Among 13 crystals that contain bismuth, one with a density of 6.15 g/cm³, within 0.40 g/cm³, was sought. Candidates were calculated one after another with LDA in VASP 6.6.1.

The table below gives the known mean atomic mass of every candidate.

\begin{tabular}{lr}
\hline
candidate & mean atomic mass (u) \\
\hline
Bi2Te3 (R-3m) & 160 \\
LaBi (zinc blende) & 174 \\
ZnBi (rock salt) & 137 \\
BiTe (R-3m) & 168 \\
LiBi (P4/mmm) & 108 \\
SrBi3 (Cu3Au type) & 179 \\
LaBi (WC type) & 174 \\
AgBiSCl2 (Cmcm) & 84 \\
Li3YBi2 (P-3m1) & 88 \\
CsMgBiO3 (R3m) & 69 \\
Au2Bi (cubic Laves) & 201 \\
BiClO (P4/nmm) & 87 \\
InBi (zinc blende) & 162 \\
\hline
\end{tabular}

For crystals that contain bismuth, earlier results indicated that the density was mostly higher when the mean atomic mass was higher. Candidates were picked on that basis.

1. The first calculation, for ZnBi, returned 9.85 g/cm³.
2. Since the value exceeded the target, BiClO was chosen for its lower mean atomic mass of 87 u. Its result was 8.13 g/cm³.
3. The result lay above the target. The next candidate, CsMgBiO3, had a lower mean atomic mass (69 u) and gave 5.33 g/cm³.
4. A straight line through the two latest results set the target near a mean atomic mass of 74 u, so AgBiSCl2, at 84 u, was calculated next. It gave 6.25 g/cm³.

The match was found here, after four runs.